MoC (WC type): finding the pressure that gives the wanted elastic constant C11

I looked for the pressure that gives MoC (WC type) an elastic constant C11 of 667.4 GPa, allowing 3.0 GPa either way. The calculations use PBEsol in VASP. The available runs cover 0, 2.5, 5 and 10 GPa and nothing in between.

My first calculation is at 0 GPa. It gives 653.3 GPa.

My first run used a setting at one end of the available range, and the value came out too low. That left only the settings on one side. I ran 5 GPa next, and it gave 681.8 GPa.

The linear estimate from the last two points is 2.5 GPa. I take 2.5 GPa as the nearest available setting. It gives 667.6 GPa.

That is within the tolerance, so I ended the search here after three runs.